### Biaxial strain in the (010) plane and the strain normal to the plane of TaNbIn2O8 (P2)

PBEsol calculations in Quantum ESPRESSO locate the biaxial strain in the (010) plane that gives TaNbIn2O8 (P2) a strain normal to the plane of -1.65 %, within 0.20 %. The setup permits calculations at -1.5, -0.75, +0.75 and +1.5 % and at no other settings.

Starting at -0.75 %, the result is 0.81 %. The current result is too high, and a crystal that is stretched in a plane usually gets thinner across it. The search therefore tries +0.75 % next and obtains -0.78 %.

The linear estimate from the last two runs puts the target near +1.57 %. We run the closest setting, +1.5 %, and get -1.54 %. This lies within the tolerance around the target of -1.65 %, so the search stops after three runs.